The task in this entry is to find, among 8 crystals that contain tantalum, one whose transverse speed of sound is 2.0 km/s within 0.1 km/s. Each candidate is calculated separately with PET-MAD-S 1.6 in UPET. The table below gives the known mean atomic mass of all candidates.

```
candidate   structure  mean atomic mass (u)
HfTi2TaN4        Pmm2                    64
Ta2W2CN3         Fmm2                    98
TaMoC2         P4/mmm                    75
Ta3Mo           Fm-3m                   160
TiTaSi2Ge2         C2                    72
Ta2SiC           R-3m                   100
TaN         rock salt                    97
TaW2SiGe5          Cm                   104
```

For crystals that contain tantalum, earlier results show that a lower transverse speed of sound mostly comes with a higher mean atomic mass. This guides my choice among the candidates.

Beginning with HfTi2TaN4, I get 4.3 km/s. Too high. I therefore pick TaW2SiGe5, whose mean atomic mass is higher at 104 u, and obtain 3.5 km/s. That is too high, so I turn to a crystal with a higher mean atomic mass: Ta3Mo, whose mean atomic mass is 160 u. It gives 1.9 km/s. This is the crystal I was looking for.